The question is at which pressure the lattice parameter c of ZrHf2TiN4 (Cmmm) reaches 3.152 Å, within 0.002 Å, and PET-MAD-S 1.6 calculations in UPET 0.3.1 are used to find it. The choice is restricted to 0, 2, 4 and 8 GPa, since those are the only settings at which runs can be made.

The search begins at 0 GPa, which gives 3.170 Å. At this point the result is too high. We know that pressure usually shortens the lattice parameters, so the search moves to 2 GPa, and that run gives 3.161 Å. A linear estimate from the last two results points to roughly 4.0 GPa. Running at 4 GPa, the nearest setting to that, gives 3.152 Å. The result is within the tolerance, which ends the search after three runs.